**Finding the strain along [0001] under uniaxial stress that gives Mg3ZnSn2O8 (R-3m) a chosen volume per atom**

The goal is to find the strain along [0001] under uniaxial stress that gives Mg3ZnSn2O8 (R-3m) a volume per atom of 11.313 Å³, within 0.007 Å³. Calculations with PBEsol in VASP are used for this. The calculations can only be done at -0.8, 0, +0.8 and +1.6 %.

At +0.8 %, the first run gives 11.399 Å³. So far the result is too high. Since stretching a crystal usually gives it more volume, the next setting should be 0 %. The run with 0 % gives 11.355 Å³. A linear estimate from the last two runs puts the target near -0.76 %. The closest setting I can use is -0.8 %. The result there is 11.311 Å³. The result matches 11.313 Å³ within the tolerance. So the search stops after three runs.